Calculations with BEEF-vdW in VASP determine the degree of spin polarisation near the Fermi level of 10 crystals of two elements, one at a time, until one comes to 63.39 %, within 2.00 %.

Below is the mean nearest-neighbour distance of each candidate, taken from earlier calculations.

```
candidate   structure  mean nearest-neighbour distance (Å)
CoNi2       CdI2 type                                2.491
VO2          P4_2/mnm                                1.931
VCo2             Immm                                2.507
CoPt3      Cu3Au type                                2.763
VO2            rutile                                1.931
Ti3Co4         I4/mmm                                2.542
Ni2Pt       CdI2 type                                2.536
CoNi          WC type                                2.496
Ti3Cu4         I4/mmm                                2.613
TiCu3      Cu3Au type                                2.694
```

The choice among crystals of two elements is guided by earlier results. Within crystals of two elements, a larger mean nearest-neighbour distance mostly comes with a lower degree of spin polarisation near the Fermi level.

For CoNi2, the first candidate, the degree of spin polarisation near the Fermi level comes out as 75.72 %. The target lies below this value, so Ti3Cu4, at a larger mean nearest-neighbour distance of 2.613 Å, is calculated next: 3.07 %. A straight line through the last two points suggests a mean nearest-neighbour distance of about 2.512 Å, so VCo2, with 2.507 Å, is next. It gives 38.04 %. By a straight line through the two latest results, the target lies near a mean nearest-neighbour distance of 2.430 Å. The nearest remaining candidate is CoNi, with 2.496 Å, which gives 73.24 %. Closest result: CoNi, with 73.24 %. According to the results and the search rule, the wanted mean nearest-neighbour distance lies between 2.496 Å and 2.507 Å. None of the untried candidates has a value there.